## Finding the biaxial strain in the (100) plane at which NbPd3 (I4/mmm) reaches a target density

We sought the biaxial strain in the (100) plane at which the density of NbPd3 (I4/mmm) reaches 11.38 g/cm³, within 0.02 g/cm³, using r2SCAN calculations in VASP. Within this study, runs can be made at -2.4, -1.2, 0, +1.2 and +2.4 % and at no other setting.

Starting from −1.2 %, we obtain 11.28 g/cm³.

At this stage the result was too low. It is known that stretching a crystal usually lowers its density, so −2.4 % was chosen next, giving 11.39 g/cm³.

No further settings were tried, as this value falls within the tolerance. The search thus required two runs.

The interpolated setting for exactly 11.38 g/cm³ is about −2.29 %.